# Biaxial strain in its plane and the mean nearest-neighbour distance of Al2BN3 (single layer)

We look for the biaxial strain in its plane that brings the mean nearest-neighbour distance of Al2BN3 (single layer) to 1.607 Å (tolerance 0.003 Å), calculating with PBEsol in VASP 6.6.1. The calculations can be run at -2, -1, 0, +1 and +2 % and at no other settings.

A first run at 0 % yields 1.578 Å.

So far the result is too low. It is known that stretching a crystal usually moves its atoms apart, so +2 % is the next setting to try. It gives 1.608 Å.

The result lies within the tolerance, and the search ends after two runs.